### Biaxial strain in the (001) plane as a handle on the volume per atom of Cr3Rh (Pm-3n)

For Cr3Rh (Pm-3n), we want the biaxial strain in the (001) plane that gives a volume per atom of 12.09 Å³ within 0.02 Å³. Calculations with HISS in the unnamed code settle this. The set of possible settings is limited to -1, -0.5, 0, +0.5 and +1 %.

At 0 %, the first result is 11.90 Å³. The current result is too low. We know that stretching a crystal usually gives it more volume, so we move to +1 %, and the value there is 12.09 Å³. This result is close enough to 12.09 Å³, so we stop here.